The aim of this numerical experiment is to find the biaxial strain in the (010) plane at which the strain normal to the plane of ReWMo2Se8 (Pmm2) reaches 1.0 %, within 0.1 %, using PBE+D3(BJ) calculations in VASP. The setup permits computations at -2, -1, +1 and +2 %, and no further settings are included in the series.

The search opens with a run at -1 %, which gives 0.5 %. As the current result is too low and a crystal that is stretched in a plane usually gets thinner across it, the search continues on the side this indicates, with -2 %. That run gives 1.0 %. The target of 1.0 % is thus met within the tolerance, which concludes the search.